The question here is which of 11 crystals of space group Cm that contain arsenic has a volume per atom of 24.4 Å³, within 0.3 Å³. The volume per atom is calculated for one candidate at a time with PET-OMat-S+D3(BJ) in UPET. Each candidate's mean atomic mass is already known and serves as a guide. The values are listed below.

```
candidate,mean atomic mass (u)
GaIn4AsP4,73
In3SbAsP,95
Ga2AsP,61
AlIn4AsP4,69
AlIn4Sb3As2,100
Al3In5Sb4As2P2,85
AlGaIn2Sb2As2,90
As4Se3S3,63
Al3In3As2P4,58
Al5Ga3Sb2As6,65
GaAsP2,52
```

In earlier results for crystals of space group Cm that contain arsenic, crystals whose mean atomic mass is higher mostly have a volume per atom that is larger, which serves as a guide for the selection.

The search starts with Al3In5Sb4As2P2, and the calculation gives 28.5 Å³. Since the result lies above the target, a crystal with a lower mean atomic mass is taken next: AlIn4AsP4, at 69 u, which gives 24.9 Å³. Drawing a straight line through the two most recent results places the target near a mean atomic mass of 67 u. The nearest remaining crystal is Al5Ga3Sb2As6, at 65 u, which yields 24.3 Å³. This crystal satisfies the target within the tolerance, which ends the search after three runs.